Reaching a target density in Si5SnC6 (Pm) by adjusting the biaxial strain in the (001) plane

For Si5SnC6 (Pm), the aim is a density of 4.141 g/cm³, within 0.010 g/cm³. The biaxial strain in the (001) plane is varied, and each setting is calculated with PBEsol in VASP 6.6.1. The accessible settings are limited to -1.5, -0.75, 0, +0.75 and +1.5 %.

Starting at 0 %, the calculation returns 4.098 g/cm³.

The value so far is too low. It is known that stretching a crystal usually lowers its density. The next run therefore uses -0.75 %, which gives 4.147 g/cm³.

With this value the target is reached within the tolerance. The search is complete.

Between the runs, the value would equal 4.141 g/cm³ at roughly -0.658 %.